### Searching among crystals of space group R3 for a chosen mean nearest-neighbour distance

The task is to find which of 14 crystals of space group R3 has a mean nearest-neighbour distance of 1.776 Å, give or take 0.030 Å. Each candidate is calculated in turn with PBE, using VASP 6.6.1. The following table shows the mean atomic mass of each candidate, a property available before the search begins.

```
candidate   mean atomic mass (u)
YAl2GaO6                   30.86
Si7Ge                      33.65
LaGaBi2O6                  72.26
SnC7                       25.35
BaTiAlBO6                  31.90
Ti3NiO6                    29.83
YSc3O6                     31.98
TaWMoN3                    83.79
NaLiTa2Se6                 86.57
Y2AlInO6                   41.56
Mg2ZrGeO6                  30.85
CoAuSn2                   123.33
V3InO6                     36.36
Al3Co4Si                   43.10
```

For crystals of space group R3, earlier results suggest a useful rule: where the mean atomic mass is higher, the mean nearest-neighbour distance is mostly larger too. This helps decide which candidate to try.

Starting with NaLiTa2Se6, we find a mean nearest-neighbour distance of 2.528 Å. Too high, so we move to a lower mean atomic mass. The choice is SnC7, whose mean atomic mass is 25.35 u, and its result is 1.629 Å. Following a straight line through the latest pair of results gives a mean atomic mass of about 35.36 u. At 36.36 u, V3InO6 is the closest candidate left, and it gives 1.773 Å. This is close enough to the target of 1.776 Å, so this crystal is the one the search was looking for, found after three runs.